The aim is to find, among 12 crystals of space group P31m, one with a transverse speed of sound of 4.3 km/s, within 0.1 km/s. Candidates are calculated one after the other with PET-OMat-S+D3(BJ) in UPET 0.3.1. Known beforehand for all candidates is the mean atomic mass, given here:

\begin{tabular}{lr}
\hline
candidate & mean atomic mass (u) \\
\hline
Mg5Cd6HgTe6S6 & 81.4 \\
MgSn2I3Br3 & 98.0 \\
Cd6TeSe2S3 & 88.0 \\
MgZn3Be2Se6 & 59.4 \\
Al3In3Sb2As3P & 77.1 \\
Cd6TeS5 & 80.2 \\
Zn6TeS5 & 56.7 \\
Hg6TeS5 & 124.3 \\
Mg3Zn3Te5Se & 82.2 \\
Cd6Te2SeS3 & 92.1 \\
Al2Ga9InN12 & 40.2 \\
AlGa9In2N12 & 43.8 \\
\hline
\end{tabular}

Earlier results for crystals of space group P31m show that those with a higher mean atomic mass mostly have a lower transverse speed of sound. This guides the choice of candidates.

First, MgSn2I3Br3 is calculated. Result: 1.4 km/s. Below target, so the next candidate is Al2Ga9InN12, with a lower mean atomic mass of 40.2 u. It gives 4.3 km/s. Al2Ga9InN12 meets the target of 4.3 km/s with 4.3 km/s, after two runs.